This section looks for the pressure that brings the volume per atom of Ga4CdNiBi4 (C222) to 23.093 Å³ within 0.090 Å³. Each run is a PBEsol calculation in CP2K. You can pick from 0, 1.5, 3 and 4.5 GPa, and no other settings are possible for the runs.

We start at 0 GPa and get 24.889 Å³. A value that is too high has to be corrected, and because pressure lowers the volume per atom, the correction means going to 3 GPa. That run gives 23.582 Å³.

Fitting a straight line to the last two points gives about 4.1 GPa. The closest setting we can use is 4.5 GPa, with a result of 23.078 Å³. This is within the tolerance of the target, so the search stops here.